Search among crystals that contain phosphorus for a chosen band gap

We searched 11 crystals that contain phosphorus for one with a band gap of 1.675 eV, to within 0.080 eV. Candidates were calculated one after the other with MS2 in GPAW. We did not relax the structures again. They had already been relaxed with PBEsol. The following table gives the known mean atomic mass of each candidate.

```
candidate	structure	mean atomic mass (u)
BP	zinc blende	20.9
NbP	I4_1md	61.9
GaP	zinc blende	50.3
AlP	wurtzite	29.0
CaGeBP	P4/nmm	38.6
InP	zinc blende	72.9
Al2GaP3	Imm2	36.1
GaInP2	I-42d	61.6
AlIn2P3	I-4m2	58.3
Ba2Hf2P3Cl3	P-6m2	83.1
AlP	zinc blende	29.0
```

Earlier results for crystals that contain phosphorus show that those with a higher mean atomic mass mostly have a smaller band gap. We use this to guide the choice of candidates.

1. We started with AlP (wurtzite), which gives 2.392 eV.
2. The value lies above the target. A crystal with a higher mean atomic mass is therefore next: GaP, whose mean atomic mass is 50.3 u. It gives 1.880 eV.
3. From the last two results, a straight line suggests a mean atomic mass of about 58.8 u. The nearest candidate still available is AlIn2P3, with 58.3 u, and its result is 1.858 eV.
4. Since the result is too high, we moved to a higher mean atomic mass and calculated NbP (61.9 u), obtaining 0.000 eV.
5. The value lies below the target. A crystal with a lower mean atomic mass is therefore next: GaInP2, whose mean atomic mass is 61.6 u. It gives 1.697 eV.

With this result, the crystal is identified after five runs.